Calculations with PBE in VASP are used to identify which of 16 crystals of space group Pnma that contain oxygen has a density of 8.50 g/cm³, within 0.20 g/cm³. The candidates are treated one at a time.

For all candidates, the mean atomic mass is available beforehand. The values are as follows.

```json
[
  {"candidate": "CdCO3", "mean atomic mass (u)": 34.48},
  {"candidate": "NbAsO5", "mean atomic mass (u)": 35.40},
  {"candidate": "BiFeO3", "mean atomic mass (u)": 62.56},
  {"candidate": "GaHO2", "mean atomic mass (u)": 25.68},
  {"candidate": "Li3NO4", "mean atomic mass (u)": 12.35},
  {"candidate": "BeAl2O4", "mean atomic mass (u)": 18.14},
  {"candidate": "LiVAsO5", "mean atomic mass (u)": 26.60},
  {"candidate": "GaInO3", "mean atomic mass (u)": 46.51},
  {"candidate": "Li3PO4", "mean atomic mass (u)": 14.47},
  {"candidate": "Ga2SiO5", "mean atomic mass (u)": 30.94},
  {"candidate": "ZnTeO4", "mean atomic mass (u)": 42.83},
  {"candidate": "SrNbO3", "mean atomic mass (u)": 45.70},
  {"candidate": "InBiO3", "mean atomic mass (u)": 74.36},
  {"candidate": "LaScO3", "mean atomic mass (u)": 46.37},
  {"candidate": "Mg2SiO4", "mean atomic mass (u)": 20.10},
  {"candidate": "HfSO5", "mean atomic mass (u)": 41.51}
]
```

Within crystals of space group Pnma that contain oxygen, earlier results show a higher density mostly accompanying a higher mean atomic mass, which guides the selection. The search begins with Mg2SiO4, which gives 3.13 g/cm³. This is too low, so a crystal with a higher mean atomic mass is taken next: InBiO3, whose mean atomic mass is 74.36 u. It gives 8.68 g/cm³. This crystal is therefore the one sought, and the search ends.